The search determines the biaxial strain in the (001) plane at which the density of Ge2SeS (Pm) reaches 4.688 g/cm³ to within 0.010 g/cm³, using r2SCAN+rVV10 calculations in the unnamed code. The computed data cover only the settings 0, +1, +2 and +3 %.

At 0 % the result is 4.730 g/cm³. The value so far is too high. Since stretching a crystal usually lowers its density, the next run uses +2 %, which gives 4.596 g/cm³. A linear estimate places the target at about +0.6 %. The run at the nearest setting, +1 %, yields 4.660 g/cm³. No available setting reaches the target of 4.688 g/cm³. The neighbouring settings 0 % and +1 % give results on either side of it, but neither lies within the tolerance. The closest is +1 %, with 4.660 g/cm³, and a straight line between the two results reaches the target at about +0.6 %.